### Crystals of space group P2/m with a prescribed minimum direct gap

Calculations with HSE06 in the unnamed code, one candidate at a time, are to find which of 12 crystals of space group P2/m has a minimum direct gap of 2.25 eV within 0.07 eV. Structural relaxation had been carried out separately, with PBE+D3(BJ).

Each candidate's mean atomic mass, known beforehand, is given below.

```
candidate  mean atomic mass (u)
HfPtSe2S2                  99.3
Sc2PBrCl2                  45.3
PtSnSe2S2                  89.3
TiPtS4                     61.9
ZrPtSe2S2                  84.7
Lu2PBrCl2                  88.6
Bi4Te3S3                  131.5
ZrSnS4                     56.4
Al2PBrCl2                  39.3
AlCuCl4                    38.7
PtSnS4                     73.7
ZrPtS4                     69.1
```

Earlier results for crystals of space group P2/m show that those with a higher mean atomic mass mostly have a smaller minimum direct gap. The choice of candidate follows this rule. Starting with Al2PBrCl2, the result is 2.72 eV. Since the result lies above the target, the next candidate should have a higher mean atomic mass. The choice is ZrSnS4 (56.4 u), giving 1.29 eV. Drawn through the last two results, a straight line meets the target at a mean atomic mass of about 44.9 u. Nearest among those left is Sc2PBrCl2, at 45.3 u. It yields 2.28 eV. With this value inside the tolerance, the search is complete after three runs.